### Finding the share of Ta replaced by Mo at which TaC (rock salt) reaches a set density of states near the Fermi level

For TaC (rock salt), the density of states near the Fermi level depends on the share of Ta replaced by Mo. Runs with PBEsol in FLEUR MaX-R8.1 find the share of Ta replaced by Mo that gives 0.53 states/eV per atom, within 0.01 states/eV per atom. The structures used here come from a relaxation with r2SCAN. That step came first. The choice of setting is limited to 0, 25, 50, 75 and 100 %.

The first run, at 25 %, gives 0.41 states/eV per atom.

Too low. With one run, the way to go is unclear. The second run, at 50 %, gives 0.49 states/eV per atom.

The last step went the right way, but not far enough. The next run is at 75 %. It gives 0.56 states/eV per atom.

No setting meets the tolerance. The neighbouring settings 50 % and 75 % give results on either side of 0.53 states/eV per atom. Neither is close enough. The closest is 75 %, with 0.56 states/eV per atom. A straight line between the two results reaches 0.53 states/eV per atom at about 64 %.